Exercise: at which biaxial strain in the (010) plane does the in-plane stress of Sc5Al2P7 (C2/m) reach -5.545 GPa, within 0.500 GPa? Calculations with r2SCAN in VASP answer this. Only the settings -2, -1, +1 and +2 % can be used for runs.

The first run, at -1 %, gives -2.555 GPa.

So far the result is too high, and more stretching needs more tensile stress. This points to -2 %, which gives -5.450 GPa.

This is within the tolerance, and the search stops here, after two runs.